# ZrO2 (I4_1/amd): finding the strain along [001] under uniaxial stress that gives the wanted band gap

We calculate the band gap of ZrO2 (I4_1/amd) with WC in ABINIT 10.8.3 at several values of the strain along [001] under uniaxial stress, and stop when it reaches 4.06 eV within 0.01 eV. At present the workflow accepts just the settings -1.5, 0, +1.5 and +3 %.

We begin with a run at 0 %, which gives 3.91 eV. Too low so far. To learn which way to go, we add a run at +1.5 %, which gives 3.98 eV.

Drawing a straight line through the last two results, we expect the target at about +3.2 %. The closest setting we can use is +3 %, which gives 4.06 eV. This is within the tolerance, so the search ends.